The question here is which of 12 crystals of space group C2 has a volume per atom of 25.5 Å³, within 0.5 Å³, with the volume per atom calculated for one candidate at a time at the AM05 level in SIESTA. The mean atomic mass of every candidate is already known and is listed in the following table.

| candidate | mean atomic mass (u) |
|---|---|
| Hf3WSi2 | 129 |
| Si2TeS3 | 47 |
| V2MnCdO7 | 35 |
| GaIn10Ge | 108 |
| TaCrP8 | 48 |
| Ga3In5Te8 | 113 |
| AgAsO2 | 54 |
| VCrP8 | 35 |
| MnCrP8 | 35 |
| GaIn10Sn | 111 |
| NbCrP8 | 39 |
| KNa2Ti2AgO6 | 32 |

Since earlier results for crystals of space group C2 show that those with a higher mean atomic mass mostly have a larger volume per atom, the mean atomic mass of each candidate offered a guide to where its volume per atom would lie. Calculated first, MnCrP8 has a volume per atom of 14.6 Å³. Too low a result leads next to GaIn10Ge, whose mean atomic mass of 108 u is higher, and the calculation gives 24.9 Å³. Because the last value is too low, Ga3In5Te8 is chosen next for its higher mean atomic mass of 113 u, yielding 30.8 Å³. The value lies above the target, which points to a candidate whose mean atomic mass is lower. For GaIn10Sn, with 111 u, the result is 25.7 Å³. The crystal thus satisfies the requirement, and the search concluded after four runs.